We want to find the biaxial strain in the (001) plane at which KNiF3 (cubic perovskite) has a strain normal to the plane of -0.89 %, give or take 0.20 %. The runs use PBE in the unnamed plane-wave code. The settings available for a run are -3, -1.5, +1.5 and +3 %, and nothing in between.

Our first setting is -1.5 %, which gives 0.99 %. The current result is too high. It is known that a crystal that is stretched in a plane usually gets thinner across it, so the search continues with +3 %. This gives -1.72 %. Drawing a straight line through the last two points puts the target near +1.6 %. We run at +1.5 %, the closest setting we can use, and get -0.90 %. That is close enough to -0.89 %, and the search ends after three runs.